Density of crystals that contain copper: selection of a candidate

Among 10 crystals that contain copper, one with a density of 10.53 g/cm³ within 0.20 g/cm³ is sought. Each candidate is calculated separately using PBE in VASP. The mean atomic mass of each candidate is already known and is listed below.

| candidate | mean atomic mass (u) |
|---|---|
| MgCu2O4 (I4_1/a) | 31 |
| NiCu5 (R-3m) | 63 |
| FeCu2H6 (Fm-3m) | 21 |
| Zn2CdCuO4 (P3m1) | 46 |
| TiNiCuW (F-43m) | 88 |
| Ni5CuBi2 (Amm2) | 97 |
| TiCoCuPt (Pmmm) | 91 |
| FeCu2SnS4 (I-42m) | 54 |
| HfCu2GeO4 (P-3m1) | 55 |
| NiCu3Ag2Sn2 (Pm) | 88 |

For crystals that contain copper, earlier results indicate that the density is mostly higher when the mean atomic mass is higher. This rule guided the next choice. The search begins with FeCu2SnS4, which gives 4.44 g/cm³. Because the result is too low, TiCoCuPt is calculated next, as its mean atomic mass of 91 u is higher. It gives 11.47 g/cm³. The value is above the target, and TiNiCuW, with a lower mean atomic mass of 88 u, is tried next. It gives 10.58 g/cm³. Since the result agrees with 10.53 g/cm³, this crystal is the one that was looked for.